### Which of the crystals that contain oxygen has the wanted electronic permittivity

We search 8 crystals that contain oxygen for one with an electronic permittivity of 4.5, within 0.1. One candidate at a time is calculated with PBEsol in the unnamed code.

Earlier calculations give the minimum direct gap of each candidate, as listed below.

| candidate | minimum direct gap (eV) |
|---|---|
| InI3O9 (P6_3) | 3.27 |
| BiBrO (Pnma) | 2.85 |
| AlInO3 (R32) | 2.80 |
| ScIn3O6 (R3) | 2.26 |
| Ca2Nb2O7 (C2/m) | 4.16 |
| LiTaTeO6 (Imma) | 2.95 |
| Ca2AuBrO2 (R-3m) | 2.77 |
| Ba2SrO3 (Cmcm) | 2.64 |

Among crystals that contain oxygen, a larger minimum direct gap mostly goes with a lower electronic permittivity, as earlier results show. We use this to choose among the candidates.

The first candidate is AlInO3. Its electronic permittivity comes out as 4.2. The value is short of the target, so a crystal with a smaller minimum direct gap comes next. For Ba2SrO3, with 2.64 eV, the result is 4.5. This matches the target of 4.5 within the tolerance, so this crystal is the one we are looking for.